The task is to find the strain along [001] under uniaxial stress at which NiCuPd2Sn4 (C2/m) has a density of 9.016 g/cm³, to within 0.004 g/cm³. Calculations with PBEsol, performed in the unnamed code, provide the answer. Each run must use one of the following settings: -2.4, -1.2, 0, +1.2 and +2.4 %.

A first calculation is made at 0 %. The result is 9.040 g/cm³.

Because the current value is too high and stretching a crystal usually lowers its density, the setting is moved accordingly. The run at +1.2 % gives 9.019 g/cm³. Since this is within the tolerance, the search is complete.